### Finding the strain along [001] under uniaxial stress that gives Ti2Ta2AlRu5 (Amm2) the wanted density

This search concerns Ti2Ta2AlRu5 (Amm2). We want the strain along [001] under uniaxial stress at which its density is 11.012 g/cm³, within 0.007 g/cm³. All runs use MACE-MPA-0 in MACE 0.3.16. The available settings are -2, -1, 0, +1 and +2 %. No other values can be used.

Run 1 is at 0 %. We get 11.048 g/cm³.

The current value is too high. Because stretching a crystal usually lowers its density, the next setting is +1 %. This run gives 11.009 g/cm³.

The result is within the tolerance. The search is done.